# Finding a crystal with a wanted electron affinity among films that contain tellurium

We want to find, among 10 films that contain tellurium, one with an electron affinity of 3.739 eV give or take 0.050 eV. Each candidate is calculated in turn using VASP with PBE.

For reference, the candidates and their band gaps from earlier calculations are:

| candidate | crystal structure | film | band gap (eV) |
|---|---|---|---|
| Hg3TeSeS(11-20) | P3m1 | 6.7 Å | 0.728 |
| Sb4Te3Se3(010) | C2/m | 4.1 Å | 1.510 |
| TeO3(11-20) | R-3c | 7.6 Å | 0.404 |
| Hg3TeSe2(010) | Imm2 | 6.8 Å | 0.503 |
| SnPbTeSe(11-20) | R3m | 6.7 Å | 0.495 |
| BeCdTeSe(11-20) | P3m1 | 12.5 Å | 1.556 |
| Mg5TeSe3S(100) | Imm2 | 4.3 Å | 2.486 |
| Zn2Cd2Te3Se(11-20) | R3m | 6.7 Å | 1.500 |
| Cd5Te4S(11-20) | R3m | 9.2 Å | 1.361 |
| Sn2TeS(11-20) | R-3m | 8.5 Å | 0.892 |

Previous results for films that contain tellurium show electron affinity mostly decreasing as band gap increases, so the candidates are chosen with that in mind.

1. We start with Hg3TeSe2(010), which gives 4.621 eV.
2. We need to come down, so we try Sn2TeS(11-20), whose band gap of 0.892 eV is larger. The calculation gives 3.736 eV.

The result of 3.736 eV for Sn2TeS(11-20) is within tolerance, and the search ends here after two runs.